### Identifying a crystal with a specified work function among films that contain germanium

The work function of 12 films that contain germanium is calculated one candidate after another with PBE in GPAW 26.7.0, until one is within 0.040 eV of 4.689 eV. The table below lists the mean nearest-neighbour distance of each candidate, taken from earlier calculations.

| candidate | crystal structure | film | mean nearest-neighbour distance (Å) |
|---|---|---|---|
| WMoSi3Ge(110) | P4mm | 6.9 Å | 2.54 |
| Al2Co3Ge(100) | – | 8 Å, Ge at the surface | 2.44 |
| Pt2Ge(10-10) | P-62m | 11.9 Å | 2.50 |
| Si2GeC(11-20) | R3m | 7.1 Å | 2.01 |
| TiGe2(010) | Fddd | 8.7 Å | 2.61 |
| RhGe(001) | Pnma | 9.7 Å | 2.47 |
| Ge5Te2O8(001) | – | 9 Å, Te at the surface | 1.93 |
| MoSiGe(100) | Cmmm | 4.6 Å | 2.57 |
| Pd2SiGe(100) | Pmma | 7.3 Å | 2.50 |
| SrNi2Ge2(100) | I4/mmm | 4.2 Å | 2.46 |
| Ge2Sn3(100) | P4/mbm | 8.0 Å | 2.84 |
| GeBi(11-20) | – | 9 Å, Ge at the surface | 2.67 |

The choice was guided by earlier results for films that contain germanium, in which a larger mean nearest-neighbour distance mostly comes with a smaller work function.

1. The first candidate is Ge2Sn3(100), with a work function of 4.137 eV.
2. The value is below the target, and MoSiGe(100), with a smaller mean nearest-neighbour distance of 2.57 Å, is tried next. It gives 4.411 eV.
3. Too low a value calls for a smaller mean nearest-neighbour distance. The next candidate, Al2Co3Ge(100) with 2.44 Å, gives 4.460 eV.
4. Because the result is too low, Si2GeC(11-20) is calculated next, as its mean nearest-neighbour distance of 2.01 Å is smaller. It gives 4.670 eV.

The result matches the target of 4.689 eV, so this is the crystal sought. The search took four runs.